Among 12 crystals of space group Cm, we search for one with a maximum zone-centre phonon frequency without LO shift of 574.30 cm⁻¹, within 20.00 cm⁻¹, calculating each candidate in turn with PET-OMat-S in UPET. Earlier work has calculated the bulk modulus for all candidates. The table lists them.

```
candidate,bulk modulus (GPa)
Al4In2P5N,77
AlGa2As2N,81
Si2Ge5Sn5,48
Ga2In4As3P3,56
Be3Cd3SeS5,64
Al5GaSbP5,73
Nb3Si3C5,210
Si3Ge3Sn2C2,86
GeSn6C5,94
Ga3In4Sb4As3,44
Ga3Sn,42
Ga3In2Sb3As2,44
```

Among crystals of space group Cm, a higher bulk modulus mostly goes with a higher maximum zone-centre phonon frequency without LO shift, according to earlier results. The search uses this to pick its next candidate. We begin with Ga2In4As3P3, which gives 324.90 cm⁻¹. That is too low, so we pick a crystal with a higher bulk modulus: GeSn6C5, with 94 GPa. It gives 584.90 cm⁻¹. With that, the search finds its crystal and ends.